Calculations with PW91, performed in SIESTA, are used to determine the thickness of a film with (110) faces at which the density of states near the Fermi level of MnRh (CsCl type) equals 1.02 states/eV per atom to within 0.02 states/eV per atom. All structures were first relaxed using PBEsol, and the present calculations were performed on these relaxed structures. Within this study, a crystal can be evaluated at 4.2, 8.5, 12.7 and 16.9 Å only.

The first run, at 4.2 Å, gives 1.25 states/eV per atom.

The first run lay at the limit of the available settings, and its value is too high. Of the settings left, 12.7 Å is taken next. The result is 0.90 states/eV per atom.

Since the target falls between the values obtained at 4.2 Å and 12.7 Å, an intermediate setting, 8.5 Å, is chosen next. This yields 1.03 states/eV per atom.

This value satisfies the tolerance, and the search therefore ends.

The following table summarises all runs in the sequence in which they were performed.

```
thickness (Å)  DOS within 0.2 eV of the Fermi level (states/eV per atom)
4.2                                                                 1.25
12.7                                                                0.90
8.5                                                                 1.03
```